Crystals of three elements: search for a given density

We searched 12 crystals of three elements for one with a density of 5.58 g/cm³ (within 0.20 g/cm³). Candidates were calculated one after another with PBEsol in VASP 6.6.1.

The candidates and their already known mean atomic masses were as follows.

```
candidate         structure  mean atomic mass (u)
Li3SbO3               I-43m                    27
Cd3HgSe4               Cmmm                   107
Ca2SeS               P4/mmm                    48
Ta6P5C                 P2/m                   104
HgSiSb2              P4/mmm                   118
Si2Sn3C3               P3m1                    56
IrRuO4              P-42_1m                    60
ZrTiC2               P4/nmm                    41
SrPbO3     cubic perovskite                    69
Y2AlNi2                Immm                    64
Ti4NbN5                C2/m                    35
In5P3N2                Imm2                    70
```

Earlier results had shown that, for crystals of three elements, the mean atomic mass and density mostly rise together, a higher mean atomic mass going with a higher density. This informed the choice. First calculated was Cd3HgSe4, with a density of 7.76 g/cm³. Since the result was too high, we chose In5P3N2, with a lower mean atomic mass (70 u). Its result was 5.54 g/cm³. This was the crystal we were looking for, so the search ended after two runs.